The question is at which strain along [0001] under uniaxial stress the volume per atom of Si4SnC5 (R3m) reaches 11.465 Å³, within 0.010 Å³. Calculations with PBE in VASP 6.6.1 answer it. No runs can be made at settings other than -1.6, -0.8, 0, +0.8 and +1.6 %.

A first run at 0 % gives 11.603 Å³. Status: the value is too high. Known relation: stretching a crystal usually gives it more volume. Next setting: -0.8 %. Result: 11.531 Å³. Drawing a straight line through the last two runs puts the target at about -1.53 %. The run is made at -1.6 %, as close as possible. It gives 11.460 Å³. This matches the target of 11.465 Å³ closely enough. The search ends.